### Tuning the formation energy of Si3N4 (I-43d) by share of Si replaced by Ge

We ask at which share of Si replaced by Ge the formation energy of Si3N4 (I-43d) reaches -0.3334 eV/atom, within 0.0500 eV/atom, and answer with PBE calculations in Quantum ESPRESSO. Runs are available at 0, 16.7, 66.7, 83.3 and 100 % and at no other setting.

The search begins at 83.3 %, which gives -0.1369 eV/atom. This is too high, and one run does not show which way to go, so we try 66.7 % next. It gives -0.3151 eV/atom. The value is close enough to the target, so the search concludes after two runs.